Matching a target Fermi velocity within crystals of space group P3m1

Which of 11 crystals of space group P3m1 has a Fermi velocity of 4.297 ×10⁵ m/s, within 0.200 ×10⁵ m/s? We calculate the Fermi velocity one candidate at a time with PBE in SIESTA.

Earlier calculations give the volume per atom for each candidate, as the table lists.

| candidate | volume per atom (Å³) |
|---|---|
| ZnInNiAs | 18.1 |
| InNiAuSn | 20.4 |
| CuAuSnBi | 23.1 |
| MnCuPt | 14.2 |
| ZnInNiP | 17.5 |
| MnFeNi | 10.6 |
| CoCuPt | 13.2 |
| Ag2AuSn | 20.0 |
| ZnInNiSb | 19.8 |
| AgIrRuMo | 15.4 |
| TiNbN | 13.1 |

The choice follows a trend from earlier results for crystals of space group P3m1: where the volume per atom is larger, the Fermi velocity is mostly higher.

First we calculate InNiAuSn and obtain 7.170 ×10⁵ m/s.

Too high. We therefore turn to AgIrRuMo, whose volume per atom is smaller at 15.4 Å³, and obtain 4.535 ×10⁵ m/s.

By linear estimate from the last two results, the target lies near a volume per atom of 14.9 Å³. The closest remaining candidate, MnCuPt at 14.2 Å³, gives 4.210 ×10⁵ m/s.

This crystal meets the criterion, and the search closes.